Finding the biaxial strain in the (0001) plane that gives Rh2O3 (R-3c) a chosen band gap

At which biaxial strain in the (0001) plane does the band gap of Rh2O3 (R-3c) come to 0.57 eV, within 0.01 eV? This is answered with PBE in the unnamed plane-wave code. Runs are available only at 0, +1, +2 and +3 %.

The search starts at +3 %. This gives 0.28 eV.
The opening run used the extreme setting at one end. Its result was too low. So the search moves inward to +2 %. This gives 0.37 eV.
By a linear estimate from the last two runs, the target lies at about -0.2 %. The next run is at 0 %, the closest setting. It gives 0.57 eV.
The result is close enough to the target. The search took three runs.